**Finding the strain along [100] under uniaxial stress at which TiWO4 (P2_1/c) reaches a target transverse strain**

The question addressed here is which strain along [100] under uniaxial stress brings the transverse strain of TiWO4 (P2_1/c) to 0.643 %, to within 0.070 %, and it is answered by a series of PBE calculations with VASP 6.6.1. The setup permits computations at -2, -1, +1 and +2 %, and no further settings are included in the series.

A first calculation at -2 % gives a value of 0.802 %.

As the current result is too high and a crystal that is stretched in one direction usually shrinks across it, the search continues on the side this indicates, with -1 %. That run gives 0.441 %.

Since -2 % and -1 % are adjacent settings whose results bracket the target of 0.643 %, and neither result falls within the tolerance, the search closes without success. The best available choice is -2 %, at 0.802 %, and the straight line joining the two results meets the target at about -1.6 %.